This page tracks a search for the pressure that brings the volume per atom of ReSeO6 (P6/mmm) to 13.964 Å³ within 0.030 Å³, with each run done in SevenNet 0.13.0 at the SevenNet-l3i5 level. Only the settings 0, 1.5, 3 and 4.5 GPa are available for runs, so the search is limited to these.

The search begins at 4.5 GPa, where the value is 13.652 Å³. Our current value is too low. Physics points the way here: pressure lowers the volume per atom. Following that, we moved to 3 GPa and obtained 13.805 Å³.

The linear estimate from the last two runs is about 1.4 GPa. The closest setting we can use is 1.5 GPa, which yields 13.977 Å³. That is close enough to the target of 13.964 Å³, and no further runs are needed.

Taken together, the calculations above make up the following sequence of runs.

\begin{tabular}{lr}
\hline
pressure (GPa) & volume per atom (Å³) \\
\hline
4.5 & 13.652 \\
3 & 13.805 \\
1.5 & 13.977 \\
\hline
\end{tabular}